# Finding the biaxial strain in the (0001) plane that gives FePd (R-3m) a chosen density

At which biaxial strain in the (0001) plane does the density of FePd (R-3m) come to 9.934 g/cm³, within 0.010 g/cm³? This is answered with calculations using MEAM in LAMMPS. The choice is limited to -3, -2, -1 and 0 %, because runs were possible only at these settings.

A first run at 0 % results in 9.844 g/cm³.

Up to this point the value was too low. It is known that stretching a crystal usually lowers its density, so the search moved to -1 % and obtained 9.931 g/cm³.

The result lies close enough to 9.934 g/cm³ to count as a match, and the search stopped here.